Screening crystals of space group Fm-3m that contain fluorine by density

The target is a density of 4.51 g/cm³, with a tolerance of 0.10 g/cm³. We compute candidates from 10 crystals of space group Fm-3m that contain fluorine one after the other, using PBEsol in Quantum ESPRESSO. The following table gives the known mean atomic mass of each candidate:

\begin{tabular}{lr}
\hline
candidate & mean atomic mass (u) \\
\hline
Na3AlF6 & 21.0 \\
YScF6 & 31.0 \\
K2HgBiF6 & 60.2 \\
Rb2KFeF6 & 38.0 \\
Rb2LiMoF6 & 38.8 \\
Rb2NaRhF6 & 41.1 \\
Cs2HgBiF6 & 78.9 \\
Rb2HgBiF6 & 69.4 \\
ZrMnF6 & 32.5 \\
Rb2CrF6 & 37.4 \\
\hline
\end{tabular}

The choice follows a trend seen in earlier results for crystals of space group Fm-3m that contain fluorine. Those with a higher mean atomic mass mostly also have a higher density.

We start with Na3AlF6. The calculation gives 2.78 g/cm³. Since the result is too low, we go to a higher mean atomic mass: K2HgBiF6, at 60.2 u, gives 4.75 g/cm³. Since the result is too high, we go to a lower mean atomic mass: Rb2NaRhF6, at 41.1 u, gives 4.47 g/cm³. The value meets the target of 4.51 g/cm³ within the tolerance, so this crystal is the one we want.